**Mg3FeB8 (Cmmm): setting the density by biaxial strain in the (001) plane**

The question is which biaxial strain in the (001) plane brings the density of Mg3FeB8 (Cmmm) to 3.31 g/cm³, within 0.01 g/cm³. Calculations with PET-OMat-S in UPET 0.3.1 answer it. The available settings are 0, +0.5, +1 and +1.5 %. No others can be run.

At 0 %, the first result is 3.34 g/cm³. The value so far is too high. It is known that stretching a crystal usually lowers its density. This points to +1 %. The run there gave 3.28 g/cm³.

The linear estimate from the last two runs is about +0.50 %. The closest setting on offer is +0.5 %. The result is 3.31 g/cm³. This matches the target within the tolerance. The search ends here.